### A crystal with a chosen band gap from among crystals of space group P6_3/mmc that contain oxygen

Which of 8 crystals of space group P6_3/mmc that contain oxygen has a band gap of 3.35 eV, within 0.09 eV? We calculate the band gap one candidate at a time with PBE in ABINIT. Structural relaxation was done separately, with PBEsol. The table below gives the known mean atomic mass of every candidate.

```
candidate  mean atomic mass (u)
InAgO2                     63.7
Zn2Al2O5                   29.4
AlAgO2                     41.7
GeO2                       34.9
GaAgO2                     52.4
YAgO2                      57.2
TiO2                       26.6
ScAgO2                     46.2
```

Since earlier results for crystals of space group P6_3/mmc that contain oxygen mostly pair a higher mean atomic mass with a smaller band gap, we choose candidates accordingly.

AlAgO2 comes first, and its band gap is 1.61 eV. The value is too low, and TiO2, having a lower mean atomic mass of 26.6 u, is therefore examined. It gives 3.38 eV. This is the crystal we were after, which completes the search.